## Adjusting the lattice parameter c of Sr2ZrSnO6 (P4/mmm) by varying the pressure

The question here is which pressure gives Sr2ZrSnO6 (P4/mmm) a lattice parameter c of 8.12 Å, to within 0.01 Å. Calculations with rigid-ion Morse, run in LAMMPS 22 Jul 2025, are used to answer it. Calculations are available only at the following settings: 0, 3, 6 and 9 GPa.

A first calculation at 0 GPa returns 8.21 Å.

Because pressure usually shortens the lattice parameters, a result that is too high tells us which side to search next. The protocol takes 6 GPa and obtains 8.11 Å.

The result lies close enough to the target of 8.12 Å, and the search stops after two runs.